At which biaxial strain in the (001) plane does the density of InF3 (ReO3 type) come to 4.276 g/cm³, within 0.010 g/cm³? This is determined here with r2SCAN calculations carried out in VASP 6.6.1. Only the settings -3.6, -2.4, -1.2 and 0 % are available for the runs.

Starting at 0 %, the calculation returns 4.008 g/cm³. So far the value is too low. Since stretching a crystal usually lowers its density, the next setting should lie on the side that corrects this, and -2.4 % was chosen. It gave 4.186 g/cm³.

A straight line through the last two results reaches the target at about -3.6 %. The nearest available setting is -3.6 %, which gives 4.278 g/cm³. This is close enough to the target to end the search, which took three runs in total.